The share of Si replaced by Ge is sought at which Mg2Si (antifluorite) has a lattice parameter a of 6.326 Å within 0.002 Å. Each run is a PBEsol calculation in VASP 6.6.1. Calculations are available only at 0, 25, 50, 75 and 100 %.

A first run at 100 % yields 6.359 Å. Since the first run, at an extreme setting, came out too high, only the settings on one side remain. Setting 75 % follows and gives 6.350 Å. The last two runs, joined by a straight line, reach the target at about 8 %. The run at 0 %, the nearest setting, yields 6.325 Å. This meets the target within the tolerance, and no further runs are needed.

The runs are given below in the sequence in which they were performed.

```
share replaced (%)  a (Å)
100                 6.359
75                  6.350
0                   6.325
```